The aim is to find, among 8 crystals that contain cerium, a crystal whose density of states near the Fermi level is 1.5 states/eV per atom to within 0.1 states/eV per atom. Candidates are calculated one after another using PBEsol in GPAW.

For all candidates, the mean atomic mass is available in advance, as follows.

```
candidate   structure  mean atomic mass (u)
Ce2BiO2        I4/mmm                 104.2
LaCeCu4         F-43m                  88.9
Ce3Ga      Cu3Au type                 122.5
CeGa2Ni2       I4/mmm                  79.4
CeHfN2         P4/mmm                  86.7
Li2CeP2        P4/nmm                  43.2
CeAlGe         I4_1md                  79.9
CePt             Cmcm                 167.6
```

In earlier results for crystals that contain cerium, the mean atomic mass and the density of states near the Fermi level mostly rise together, so that a higher mean atomic mass tends to accompany a higher density of states near the Fermi level. This informs the choice of candidate.

1. For the first candidate, CePt, the density of states near the Fermi level comes out as 3.3 states/eV per atom.
2. The result is too high, so a crystal with a lower mean atomic mass is taken next: LaCeCu4, with a mean atomic mass of 88.9 u. It gives 1.6 states/eV per atom.

This crystal therefore meets the requirement, and the search concludes after two runs.